Searching crystals that contain molybdenum for a target effective electron mass

The search covers 12 crystals that contain molybdenum and seeks an effective electron mass of 1.25 mₑ, within 0.03 mₑ, using PBE in VASP for one candidate after another.

The table below lists the band gap for each candidate, taken from earlier calculations.

| candidate | structure | band gap (eV) |
|---|---|---|
| Ag6MoSiO8 | R3 | 0.843 |
| ZrHfMo2O8 | P2/m | 0.699 |
| MoPbH2O6 | R-3 | 0.874 |
| ZrHf2MoO8 | Amm2 | 0.766 |
| Rb4MoSe4 | P-43m | 0.319 |
| CaMoO4 | I4_1/amd | 3.736 |
| CaMoGeO6 | P312 | 1.889 |
| KLaMgMoO6 | F-43m | 1.952 |
| KIn2MoF6 | Fm-3m | 0.357 |
| MoGeH2O6 | R-3 | 1.521 |
| CsScWMoO8 | P3m1 | 3.782 |
| MgCdMo2O8 | P2 | 2.386 |

Earlier results for crystals that contain molybdenum show that those with a larger band gap mostly have a larger effective electron mass. This guides the choice of candidates. A calculation for CaMoGeO6, the first candidate, gives an effective electron mass of 0.78 mₑ. That is too low, so the next candidate has a larger band gap: CaMoO4, with a band gap of 3.736 eV. It gives 1.23 mₑ. With this match, the search concludes after two runs.